## Tuning the band gap of GaInSe2 (single layer) by varying the share of Ga replaced by Al

The aim was a band gap of 2.206 eV for GaInSe2 (single layer), within 0.020 eV, by varying the share of Ga replaced by Al. Calculations used HSE06@PBE in GPAW. We took the structures from earlier relaxations with PBE. Only 0, 33.3, 66.7 and 100 % are available as settings for the runs.

A first calculation at 0 % yields 2.073 eV. The result of the first run was too low. That run used a setting at the end of the range, so only one side was left to search. With 66.7 %, the value was 2.392 eV. A straight line through the last two runs reaches the target at about 28 %. The nearest available setting is 33.3 %, which gives 2.218 eV. The search stops here, since the result matches 2.206 eV within the tolerance.

The table summarizes the runs described above in chronological order.

```
share replaced (%)	band gap (eV)
0	2.073
66.7	2.392
33.3	2.218
```